Among 10 crystals that contain hydrogen, we look for one whose entropy at 298 K comes to 29.84 J/(K·mol of atoms), allowing 0.80 J/(K·mol of atoms) either way. We calculate the entropy at 298 K with PBEsol in Quantum ESPRESSO 7.5, one crystal at a time.

For each candidate, the volume per atom is already known from earlier calculations. The table that follows lists them.

| candidate | volume per atom (Å³) |
|---|---|
| ZrTi3H8 (I4/mmm) | 7.47 |
| BaSr2Al3Si3H3 (R3) | 19.05 |
| KMgH3 (cubic perovskite) | 12.51 |
| K2HF (P4/mmm) | 19.64 |
| Mg2RuH6 (Fm-3m) | 7.90 |
| AlHO2 (Pmn2_1) | 7.01 |
| HfH2 (I4/mmm) | 8.46 |
| HfTi3H8 (I4/mmm) | 7.36 |
| BaScGeH (P-6m2) | 21.95 |
| NiH (rock salt) | 6.17 |

Among crystals that contain hydrogen, a larger volume per atom mostly goes together with a higher entropy at 298 K, as earlier results show. This gives us a useful hint for choosing the next candidate.

1. First we take ZrTi3H8, for which the entropy at 298 K is 9.58 J/(K·mol of atoms).
2. Too low, so next comes BaScGeH with a larger volume per atom of 21.95 Å³, giving 29.74 J/(K·mol of atoms).

This falls within the tolerance, so the search is complete after two runs, and this crystal is our answer.